Among 12 films with (101) faces, one with a surface energy of 0.62 J/m², within 0.04 J/m², is sought. Candidates are calculated one at a time with PBE in SIESTA. Earlier calculations provide the mean nearest-neighbour distance of every candidate, listed below.

\begin{tabular}{lrrr}
\hline
candidate & crystal structure & film & mean nearest-neighbour distance (Å) \\
\hline
TiCu(101) & P4/nmm & 8.3 Å & 2.5774 \\
BaZn2As2(101) & I4/mmm & 7.8 Å & 2.6874 \\
Bi2SO2(101) & I4/mmm & 7.4 Å & 2.3486 \\
SrNi2As2(101) & I4/mmm & 7.7 Å & 2.4899 \\
Sc2BiBrO4(101) & P4/mmm & 3.6 Å & 2.1120 \\
SrNi2Ge2(101) & I4/mmm & 11.5 Å & 2.4916 \\
CuO(101) & P4\_2/mmc & 10.1 Å & 1.9073 \\
La2BiO2(101) & I4/mmm & 7.7 Å & 2.5260 \\
Cu2GeO4(101) & I-42m & 4.1 Å & 1.8167 \\
ZrO2(101) & P4\_2/nmc & 11.8 Å & 2.0713 \\
AuPt(101) & P4/mmm & 3.7 Å & 2.7420 \\
BaNi2P2(101) & I4/mmm & 7.5 Å & 2.4277 \\
\hline
\end{tabular}

The choice is guided by earlier results for films with (101) faces: where the mean nearest-neighbour distance is larger, the surface energy is mostly higher as well.

1. The search starts with TiCu(101), whose surface energy comes out as 2.40 J/m².
2. Too high. Next is Cu2GeO4(101), whose mean nearest-neighbour distance is smaller at 1.8167 Å, giving 0.59 J/m².

With the result inside the tolerance of the target, this crystal is the one sought. The search took two runs.